Finding the thickness of a film with (11-20) faces that gives TiSiC2 (P3m1) the mean nearest-neighbour distance we want

We want the thickness of a film with (11-20) faces at which the mean nearest-neighbour distance of TiSiC2 (P3m1) reaches 1.8654 Å, within 0.0005 Å, and we find it with PET-MAD-S 1.6 calculations in UPET. The runs are limited to 4.9, 6.5, 8.1 and 9.7 Å, and nothing in between.

We start at 9.7 Å and get 1.8852 Å. Starting at an end of the range, we get a value that is too high. That leaves one direction to search in. 6.5 Å comes next and gives 1.8668 Å.

The value moves toward the target without reaching it. We step further to 4.9 Å and get 1.8655 Å. This one lands close enough to 1.8654 Å, inside the tolerance, and the search ends.